Goal: among 14 crystals of three elements, find one with an effective electron mass of 0.635 mₑ (tolerance 0.050 mₑ). Each candidate is calculated separately in CP2K 2026.2 at the rev-vdW-DF2 level. The crystal structures were relaxed beforehand with PBE. The table below gives the band gap of the candidates as found in earlier calculations.

| candidate | band gap (eV) |
|---|---|
| Sc3InN4 (P-43m) | 2.14 |
| ZrSi5N8 (Pm) | 2.52 |
| Ga4P3N (P-4m2) | 0.41 |
| Al4As3N (I-42m) | 0.71 |
| Zn4Te3Se (P-43m) | 0.80 |
| ZrTi3O8 (C222) | 2.19 |
| YAl5N6 (C2/m) | 1.81 |
| ScInN2 (Pna2_1) | 1.91 |
| NaPS3 (C2/m) | 1.87 |
| InBN2 (P3m1) | 0.77 |
| AgPS3 (C2/m) | 1.24 |
| Y2Si2O7 (C2/m) | 4.71 |
| Al6PN5 (Cm) | 0.70 |
| HfSn3O8 (Pmmm) | 1.35 |

Choice of candidate uses a trend from earlier results: among crystals of three elements, those with a larger band gap mostly have a larger effective electron mass.

First candidate: Ga4P3N, with an effective electron mass of 0.067 mₑ. To bring the value up, YAl5N6 is chosen (band gap 1.81 eV, larger). Result: 0.377 mₑ. By a straight-line estimate the target lies at a band gap of about 2.98 eV. Next is ZrSi5N8 (2.52 eV), the closest left: 1.137 mₑ. Linear estimate: target at a band gap near 2.05 eV. Of the remaining candidates, Sc3InN4 at 2.14 eV comes closest. Result: 0.318 mₑ. The last two results, joined by a straight line, point to a band gap of about 2.29 eV. Taking ZrTi3O8, at 2.19 eV, gives 0.662 mₑ. Search ends at ZrTi3O8, which gives 0.662 mₑ.